## Search over biaxial strain in the (100) plane for a target density in TaWN2 (Pmm2)

The target is a density of 15.0 g/cm³ for TaWN2 (Pmm2), within 0.1 g/cm³. To find the biaxial strain in the (100) plane that gives it, runs with PET-OMat-S in UPET were made. At present, runs can be set up at -3, -1.5, 0, +1.5 and +3 % only.

With the first setting, 0 %, the value is 15.3 g/cm³. So far the value is too high. Since stretching a crystal usually lowers its density, the next setting lies on the side that corrects this, and +1.5 % gives 15.0 g/cm³. The target of 15.0 g/cm³ is met within the tolerance, and no further runs are needed.